For ScAl2Ga3N6 (Cm), we search for the share of Ga replaced by In that gives a volume per atom of 11.6 Å³, within 0.1 Å³. Each run uses PBEsol in VASP 6.6.1. We can run the calculations only at 0, 33.3, 66.7 and 100 %.

We begin with 66.7 %, which gives 12.8 Å³. Since the value is too high and one point gives no direction, we add a run at 33.3 %, which yields 12.2 Å³. The direction is right but the step falls short. A run at 0 % gives 11.5 Å³. That is within the tolerance, so no further runs are needed.